The minimum direct gap of crystals of three elements and the choice of a candidate

Among 8 crystals of three elements, one with a minimum direct gap of 0.58 eV to within 0.10 eV is sought. Each candidate in turn is calculated with PBEsol in GPAW. The geometries come from an earlier relaxation with PBE. The mean atomic mass of each candidate is already known and is listed below.

| candidate | mean atomic mass (u) |
|---|---|
| HfSi5N8 (Pm) | 31 |
| LaAl3O6 (R3) | 32 |
| NaLiSe (half-Heusler) | 36 |
| SiGe3O8 (C2) | 31 |
| ZrHf3O8 (P-43m) | 63 |
| LaLuO3 (cubic perovskite) | 72 |
| Ga2CdSe4 (I-4) | 81 |
| Ba4Sb2O (I4/mmm) | 116 |

Since earlier results for crystals of three elements mostly pair a higher mean atomic mass with a smaller minimum direct gap, the candidates are chosen accordingly.

The search starts with SiGe3O8, which gives 3.56 eV. To bring the value down, a crystal with a higher mean atomic mass is needed. Ba4Sb2O, with 116 u, gives 0.58 eV. This crystal is therefore the one sought, and the search ends.